**Determination of the biaxial strain in the (100) plane that gives Sc3Ta3Cd2 (P-4m2) a specified volume per atom**

The aim is to determine at which biaxial strain in the (100) plane the volume per atom of Sc3Ta3Cd2 (P-4m2) reaches 20.32 Å³, within 0.03 Å³. This is addressed with calculations at the PET-OMat-S level in UPET 0.3.1. Calculations are available only at -1, 0, +1 and +2 %.

Starting at 0 %, the calculation gives 20.24 Å³. Because stretching a crystal usually gives it more volume, a value that is too low points to +1 % as the next setting. This run gives 20.38 Å³. No available setting meets the target. The results for the adjacent settings 0 % and +1 % bracket 20.32 Å³, yet both fall outside the tolerance. The nearest result is that of +1 %, namely 20.38 Å³, and a straight line between the two results reaches the target at roughly +0.6 %.